We want the biaxial strain in the (010) plane at which Si5GeN8 (Pm) has a minimum direct gap of 3.985 eV, give or take 0.009 eV, and find it with PBEsol in Quantum ESPRESSO 7.5. Any answer must be taken from the settings that can actually be run, which are -0.5, 0, +0.5 and +1 %.

We start at 0 %, which gives 4.152 eV. The value is too high, but one run alone does not tell us which way to move. A second run at -0.5 % gives 4.164 eV. The direction was wrong. A run on the other side, at +0.5 %, gives 4.088 eV. That was a move in the right direction, though not far enough, so we go on to +1 %, which gives 3.991 eV. That is within the tolerance, and the search is complete.